To find the biaxial strain in the (0001) plane at which InSe (P6_3/mmc) has a volume per atom of 27.7 Å³ within 0.1 Å³, runs at several settings are calculated with PBE+D3(BJ) in VASP 6.6.1. Calculations are available only at -4.5, -3, -1.5 and 0 %.

The first run, at −1.5 %, gives 28.9 Å³.

So far the value is too high. It is known that stretching a crystal usually gives it more volume, and this points to −3 % as the next setting. The calculation there gives 28.3 Å³.

The last two runs, joined by a straight line, point to about −4.5 %. The nearest setting on offer is −4.5 %. It gives 27.7 Å³.

This meets the target of 27.7 Å³ within the tolerance, which ends the search.